**Tuning the volume per atom of C (diamond) by share of C replaced by Ge**

The aim was to find the share of C replaced by Ge at which the volume per atom of C (diamond) came to 7.51 Å³, within 0.60 Å³. The runs used PET-OMat-S in UPET 0.3.1. Only a fixed set of settings was available for the simulations: 0, 12.5, 50, 87.5 and 100 %.

At 87.5 %, the starting point, the result was 20.50 Å³.

The first value was too high. Without knowing which way to move, we ran a second calculation at 100 %, which gave 23.99 Å³.

A straight line through the last two runs reached the target at about 41 %. The nearest available setting was 50 %, which gave 12.19 Å³.

A linear estimate from the last two runs put the target near 30 %, so the run was made at 12.5 %, the closest setting available. It gave 7.22 Å³.

The value was within the tolerance of the target, which ended the search after four runs.

All of these runs are collected in the following table, in the order they were carried out.

```
share replaced (%)	volume per atom (Å³)
87.5	20.50
100	23.99
50	12.19
12.5	7.22
```